Finding the thickness of a film with (100) faces that gives NbMoAs2 (Imm2) a target mean nearest-neighbour distance

The target is a mean nearest-neighbour distance of 2.483 Å (within 0.001 Å) for NbMoAs2 (Imm2). Calculations with LDA in GPAW locate the required thickness of a film with (100) faces. Runs are available at 5, 6.7, 8.3 and 10 Å and at no intermediate values.

We start at 6.7 Å and obtain 2.500 Å.

Above target after one run, the search continues at 5 Å, with a result of 2.483 Å.

This value is within the tolerance, and the search stops here after two runs.